### Matching a wanted electron affinity within films with (110) faces

I wanted to find, among 9 films with (110) faces, one with an electron affinity of 5.019 eV give or take 0.200 eV. Each candidate was calculated in turn with rSCAN in GPAW. All geometries had been relaxed with PBEsol before I ran these calculations.

For each candidate, the band gap is known from earlier calculations and is shown below.

```
candidate,crystal structure,film,band gap (eV)
GaP(110),zinc blende,5.8 Å,0.609
SiGe(110),zinc blende,"15.7 Å, H-capped",1.087
CdTe(110),zinc blende,11.4 Å,1.720
ZnSnAs2(110),I-42d,6.2 Å,0.147
GaCuSe2(110),I-42d,5.9 Å,0.771
LiH(110),rock salt,4.2 Å,2.977
AlP(110),zinc blende,7.7 Å,1.720
GeS2(110),I-42d,9.8 Å,2.263
LiCl(110),rock salt,12.6 Å,5.816
```

Among films with (110) faces, a larger band gap has mostly gone with a smaller electron affinity in earlier results. I relied on that when picking candidates.

I began with CdTe(110). Its electron affinity comes out at 3.822 eV. That is too low. The next candidate has a smaller band gap. It is ZnSnAs2(110), at 0.147 eV, and it gives 4.996 eV. So this is the crystal I was looking for.